Matching a set value of minimum direct gap in a screen of crystals that contain magnesium

The question addressed was which of 13 crystals that contain magnesium attains a minimum direct gap of 4.142 eV, within 0.100 eV. The minimum direct gap was calculated successively for single candidates, using r2SCAN with GPAW 26.7.0.

For all candidates, the mean atomic mass was known beforehand. The values are given below.

| candidate | structure | mean atomic mass (u) |
|---|---|---|
| MgCd4S5 | I-4 | 63.4 |
| CsKMgSe2 | P-4m2 | 70.9 |
| MgZnAl4O8 | Cm | 23.3 |
| NaMgSb | P4/nmm | 56.4 |
| MgZn2Se3 | P-3m1 | 65.3 |
| MgPb2TeSe2 | I4/mmm | 120.7 |
| MgCdWGeO6 | R3 | 48.9 |
| MgZn4O5 | Cm | 36.6 |
| Mg2AlAgSe4 | I-42m | 62.4 |
| MgZnCd3Te4Se | C222 | 101.6 |
| MgWPb2O6 | Fm-3m | 71.9 |
| CaMgSi2O6 | C2/c | 21.7 |
| MgZn2O3 | Cm | 33.8 |

Among crystals that contain magnesium, a higher mean atomic mass has mostly been found together with a smaller minimum direct gap in earlier results. The choice of the next candidate is guided by this.

A first calculation for CsKMgSe2 gave 2.275 eV. The value falls short of the target. Accordingly, MgZn2O3, whose mean atomic mass is lower at 33.8 u, was calculated next and yielded 1.975 eV. Contrary to the rule of thumb, the result for MgZn2O3 departed from the target. The mean atomic mass alone is thus insufficient as a guide, and the search was continued. A result below the target was obtained, so CaMgSi2O6 was selected, having a lower mean atomic mass of 21.7 u. The calculation gave 6.011 eV. A linear estimate from the last two results indicated a mean atomic mass of about 27.3 u. The nearest remaining candidate, MgZnAl4O8 (23.3 u), yielded 4.114 eV. The target of 4.142 eV is thus met within the tolerance, and the search is concluded after four runs.